Using PBEsol in VASP 6.6.1, we look for the biaxial strain in the (001) plane at which the mean nearest-neighbour distance of MnRu2Si (Heusler) comes to 2.521 Å, with a tolerance of 0.002 Å. The calculations are possible at -1.5, 0, +1.5 and +3 % and at no other setting.

The first run, at 0 %, gives 2.532 Å. The current value is too high, and stretching a crystal usually moves its atoms apart. The next setting is therefore -1.5 %. It returns 2.520 Å.

The search stops here, with two runs in total, because this value matches 2.521 Å closely enough. If we interpolate between the runs, we find that exactly 2.521 Å lies at about -1.38 %.